The question is which of 10 crystals of four elements has a volume per atom of 17.25 Å³, to within 0.30 Å³. The volume per atom is calculated for one candidate at a time with SevenNet-0 in SevenNet.

Below, for each candidate, is its mean atomic mass, which is known beforehand.

```
candidate            mean atomic mass (u)
Y2AgAuO4 (P-6m2)                     68.3
ScAl2GaAs4 (I4/mmm)                  58.5
MnIn4FeO8 (F-43m)                    49.9
Sr2TiSnO6 (I4/m)                     43.8
NiPdSiGe (P4mm)                      66.5
Sr2ZrPbO6 (P4/mbm)                   57.0
AlGaIn2O6 (P-6m2)                    42.2
Zr2V2WMo (C2/m)                      94.0
SrMoTeO6 (P312)                      45.2
Y4ZnP4O (P-43m)                      56.1
```

For crystals of four elements, earlier data show a larger volume per atom mostly accompanying a higher mean atomic mass. That trend informs which candidate comes next.

The first candidate is AlGaIn2O6, and its volume per atom comes out as 11.62 Å³.

As the result is below the target, the next candidate should have a higher mean atomic mass. Y2AgAuO4, at 68.3 u, comes out at 17.08 Å³.

This is the crystal we were looking for, so the search stops here.